### Tuning the lattice parameter a of CaO (rock salt) through the share of O replaced by Ge

This search looks for the share of O replaced by Ge that gives CaO (rock salt) a lattice parameter a of 4.95 Å, within 0.01 Å. Each run is a calculation with PBEsol in the unnamed code. The calculations could be run only at 0, 3.7, 6.25 and 12.5 %.

The search begins at 6.25 %, which gives 4.86 Å.
Too low, then. One point alone does not reveal the direction, so the next run is at 12.5 %. It returns 4.95 Å.
It lies within the tolerance of the target. No further run is needed.